Which of 14 films that contain germanium has a work function of 4.75 eV, to within 0.03 eV? The work function is obtained candidate by candidate from PBE calculations in VASP.

Earlier calculations give the mean nearest-neighbour distance of each candidate, as listed in the following table.

| candidate | crystal structure | film | mean nearest-neighbour distance (Å) |
|---|---|---|---|
| LuAuGe(11-20) | P6_3mc | 4.4 Å | 2.7693 |
| CrMoSiGe(001) | P2_1 | 4.8 Å | 2.4369 |
| Pd2Ir2SiGe(11-20) | P3m1 | 4.1 Å | 2.4210 |
| NiIrGe2(100) | Pmn2_1 | 3.6 Å | 2.4154 |
| Ti2Ni2SiGe(100) | Pmn2_1 | 3.7 Å | 2.3826 |
| LaMn2Ge2(101) | I4/mmm | 3.8 Å | 2.5612 |
| Ti2SiGe(010) | C2/m | 5.5 Å | 2.6403 |
| WSiGe(010) | Cmcm | 8.1 Å | 2.5916 |
| TiVSi3Ge(100) | C2 | 8.3 Å | 2.4892 |
| NiPtSiGe(100) | Pmn2_1 | 5.3 Å | 2.3422 |
| Ni2SiGe(110) | Pmm2 | 4.6 Å | 2.3485 |
| HfVGe(001) | – | 7 Å, Ge at the surface | 2.6474 |
| Si3GeC2(100) | I-4m2 | 9.8 Å | 1.9655 |
| Pd4Si3Ge(100) | – | 11 Å, Ge at the surface | 2.4674 |

Earlier results for films that contain germanium show that those with a larger mean nearest-neighbour distance mostly have a smaller work function. This trend guides the choice of candidates.

For the first candidate, NiIrGe2(100), the calculation gives 4.65 eV.

As the result falls short of the target, the next candidate has a smaller mean nearest-neighbour distance. This is Ti2Ni2SiGe(100), at 2.3826 Å, which gives 4.38 eV.

Contrary to the guide, the result for Ti2Ni2SiGe(100) lies further from the target. The mean nearest-neighbour distance alone does not decide the outcome, so the search proceeds. Since the result is too low, Ni2SiGe(110) is chosen next for its smaller mean nearest-neighbour distance (2.3485 Å). Its calculation yields 4.75 eV.

The result matches the target of 4.75 eV within the tolerance, so this is the crystal that was looked for.